The candidates are 13 crystals that contain antimony. The goal is a maximum zone-centre phonon frequency without LO shift of 269 cm⁻¹, within 9 cm⁻¹. We calculate the maximum zone-centre phonon frequency without LO shift of one candidate after another, with vdW-DF-cx in SIESTA.

Earlier calculations give the bulk modulus of each candidate. The table lists them.

\begin{tabular}{lrr}
\hline
candidate & structure & bulk modulus (GPa) \\
\hline
Al3SbAs2 & P3m1 & 62.8 \\
AlHgSbSe & R3m & 51.8 \\
RbCdSb & P4/nmm & 25.1 \\
GaIn3Sb2As2 & R3m & 48.3 \\
In2SbP & P-4m2 & 50.2 \\
Sb2S3 & R-3m & 40.0 \\
Sb2Te3 & R-3m & 46.8 \\
In2SbAs & P-4m2 & 46.8 \\
TlNiSb2 & P-4m2 & 45.1 \\
Li2TaSbO6 & R3 & 132.9 \\
Al2SbAs & P-4m2 & 59.2 \\
CsCdSb & P4/nmm & 21.4 \\
GaSb & zinc blende & 49.1 \\
\hline
\end{tabular}

Among crystals that contain antimony, earlier results link bulk modulus and maximum zone-centre phonon frequency without LO shift. A higher bulk modulus mostly means a higher maximum zone-centre phonon frequency without LO shift. We pick candidates on that basis. We begin with AlHgSbSe and get 338 cm⁻¹. Too high. Next is TlNiSb2, whose bulk modulus is lower (45.1 GPa). The result is 270 cm⁻¹. This is the crystal we were looking for.